Calculations with Stillinger-Weber, performed in LAMMPS 22 Jul 2025, are used to locate the pressure at which Cd4Te2SeS (Pm) has a volume per atom of 29.34 Å³, within 0.10 Å³. Within this study, a crystal can be computed at 0, 1, 2 and 4 GPa only.

Starting at 0 GPa gives a value of 29.93 Å³.

It is well established that pressure lowers the volume per atom. As the current result was too high, the setting 1 GPa was the sensible next choice, and it returned 29.33 Å³.

The result falls within the tolerance, which concludes the search.